Goal: a mean nearest-neighbour distance of 2.0390 Å for Si5Ge2C3 (I-4m2), within 0.0030 Å, by adjusting the biaxial strain in the (001) plane. All runs use PBEsol in VASP 6.6.1. Calculations can be run at -3, -1.5, 0, +1.5 and +3 %, but not at values in between or beyond these.

Starting at 0 %, I get 2.0139 Å.

So far the result has been too low. Stretching a crystal usually moves its atoms apart, which is why I chose +3 % for the next run. The result was 2.0403 Å.

The value is within the tolerance, which completes the search in two runs.

If I interpolate between the runs, exactly 2.0390 Å corresponds to roughly +2.85 %.